Task: find which of 12 crystals that contain phosphorus has a minimum direct gap of 2.14 eV within 0.20 eV, calculating the minimum direct gap with MS2 in GPAW for one candidate at a time. Before these calculations, the structures were relaxed using PBE.

The table gives the known mean atomic mass for every candidate.

| candidate | mean atomic mass (u) |
|---|---|
| Al2GaP2N (P3m1) | 33 |
| Al2SbP (P3m1) | 52 |
| Al2InAs2P (Imm2) | 58 |
| AlPO4 (P2_1) | 20 |
| AlGa2P3 (R3) | 43 |
| Ga2InAs2P (Imm2) | 73 |
| GaPO4 (I-4) | 27 |
| BaNaIn3P4 (P-43m) | 70 |
| AlGa3P4 (Cm) | 45 |
| Ga2AsP (Pmn2_1) | 61 |
| Ga4SbP3 (Amm2) | 62 |
| GaP (zinc blende) | 50 |

Earlier results for crystals that contain phosphorus show that those with a higher mean atomic mass mostly have a smaller minimum direct gap. This guides the choice.

The first run, for GaPO4, gives 5.25 eV. The result is too high. Al2SbP, with the higher mean atomic mass of 52 u, follows and gives 0.74 eV. The result is too low. AlGa2P3, with the lower mean atomic mass of 43 u, follows and gives 1.99 eV. The result meets 2.14 eV within the tolerance, and this crystal is the one looked for.